This search aims to identify, among 9 crystals that contain strontium, one whose formation energy equals -0.421 eV/atom within 0.100 eV/atom. The formation energy of each candidate is computed individually with PBEsol in GPAW. The mean nearest-neighbour distance of each candidate is known from earlier calculations and is listed below.

| candidate | structure | mean nearest-neighbour distance (Å) |
|---|---|---|
| SrHfO3 | Pnma | 2.17 |
| Sr2CdHg4Sn | R-3m | 3.14 |
| SrScSi4 | I-4m2 | 2.52 |
| SrWS4 | I4_1/a | 2.34 |
| Sr2TaAlO6 | P4/mmm | 2.08 |
| SrCa2F6 | I4/mmm | 2.38 |
| SrTiO3 | Amm2 | 2.08 |
| Sr3TiO5 | I4/mcm | 2.14 |
| SrZrBi2 | R-3m | 3.07 |

For crystals that contain strontium, the formation energy is mostly higher where the mean nearest-neighbour distance is larger, according to earlier results. This relation informs the selection. For SrZrBi2, the first candidate, the result is -0.619 eV/atom. Because the result lies below the target, the choice falls on a crystal with a larger mean nearest-neighbour distance, namely Sr2CdHg4Sn (3.14 Å). The calculated value is -0.448 eV/atom. The result matches the target of -0.421 eV/atom within the tolerance, so this crystal is the one sought, found after two runs.